**Searching crystals that contain molybdenum for a target formation energy**

The question here is which of 10 crystals that contain molybdenum has a formation energy of −0.6777 eV/atom, within 0.0200 eV/atom. We calculate the formation energy for one candidate at a time, using N12 in VASP 6.6.1. Below are the candidates together with their known mean atomic mass.

| candidate | structure | mean atomic mass (u) |
|---|---|---|
| ZrWMoN3 | Imm2 | 69 |
| ZrVMoN3 | Imm2 | 47 |
| TaMo3N4 | P-3m1 | 66 |
| WMo3N4 | P-3m1 | 66 |
| W2Mo3 | I4/mmm | 131 |
| VMo3N4 | P-3m1 | 49 |
| ZrCrMoN3 | Imm2 | 47 |
| Ta2Mo3 | I4/mmm | 130 |
| TiMo3N4 | P-3m1 | 49 |
| Nb2Mo3 | I4/mmm | 95 |

In crystals that contain molybdenum, as earlier results show, the formation energy is mostly higher when the mean atomic mass is higher. This served as our guide in the search.

First we calculate ZrWMoN3 and obtain −0.4166 eV/atom. Since the value is too high, the next choice is ZrVMoN3, with a lower mean atomic mass of 47 u. Its result is −0.6724 eV/atom. This crystal is the one the search was after. Finding it took two runs in total.